## Target band gap: a search over crystals that contain gallium

We search 13 crystals that contain gallium for a band gap of 2.945 eV, within 0.100 eV. Each candidate is calculated in turn with PBE in VASP. The table below lists the volume per atom of each candidate from earlier calculations.

| candidate | structure | volume per atom (Å³) |
|---|---|---|
| AlGaBiP | Ima2 | 26.5 |
| Al2GaInN4 | I-4 | 12.1 |
| Ga3InO6 | Pc | 10.5 |
| Mg6GaSn | P4/mmm | 21.6 |
| Ta2GaAg5 | P-4m2 | 17.3 |
| Ga5InSb3As3 | Cm | 27.8 |
| HfTiGaCuO6 | R3 | 11.0 |
| LiGaO2 | P6_3/mmc | 11.2 |
| GaInSb2 | P-4m2 | 33.2 |
| GaCuO2 | Cmmm | 13.0 |
| GaAl3N4 | R-3m | 8.8 |
| Ga3AlN4 | P-43m | 11.5 |
| AlGa4N5 | Imm2 | 11.5 |

Among crystals that contain gallium, earlier results link a larger volume per atom to a smaller band gap in most cases. We use this to choose.

A first calculation on Al2GaInN4 gives 1.948 eV. The result falls short of the target. We move to Ga3InO6, with a smaller volume per atom of 10.5 Å³, and get 1.580 eV. This goes against the rule of thumb: Ga3InO6 moved the value away from the target. So the volume per atom alone does not decide it. We continue. To bring the value up, a crystal with a smaller volume per atom is chosen. This is GaAl3N4 (8.8 Å³), which gives 2.910 eV. That is within the tolerance, so this crystal is the one sought. The search took three runs.